This section looks for the strain along [001] under uniaxial stress at which the transverse strain of Au (fcc) comes to −0.7 % (to within 0.1 %). The calculations use PBEsol in SIESTA. Runs are possible at -1.6, -0.8, +0.8 and +1.6 % and at no other settings.

A first calculation at +0.8 % yields −0.4 %. So far the result is too high. Given that a crystal that is stretched in one direction usually shrinks across it, the setting on the side indicated is +1.6 %, and it yields −0.7 %. That is close enough to the target to count, and the search ends here.